Which of the 13 crystals of three elements has a band gap within 0.20 eV of 5.18 eV? I calculated the candidates in turn with GLLB-SC, using GPAW 26.7.0. The geometries used here come from an earlier relaxation with PBE. The mean atomic mass is already known for all candidates:

```
candidate	structure	mean atomic mass (u)
Bi2TeS2	I4_1md	122
MgSn2O3	P2_1/m	52
Mg2SeS	R3m	40
Hf3SnO8	P4/mmm	65
Zn2CdSe3	Cm	80
ZnCdTe2	R3m	108
Zn2SeS	P6_3mc	60
Ba3TiO5	I4/mcm	60
ScGaO3	R3c	33
HfGeO4	I-4m2	53
SnSiO4	Cmmm	35
SrZn2N2	P-3m1	49
Al7GaN8	P3m1	23
```

Among crystals of three elements, a higher mean atomic mass has generally gone together with a smaller band gap in earlier results. The selection here is guided accordingly.

For the first candidate, SrZn2N2, the band gap comes out as 1.39 eV.

The value is too low. Moving to a lower mean atomic mass, the next candidate was Al7GaN8, with 23 u, and it gave 5.30 eV.

That matches the target of 5.18 eV, so this crystal is the one looked for.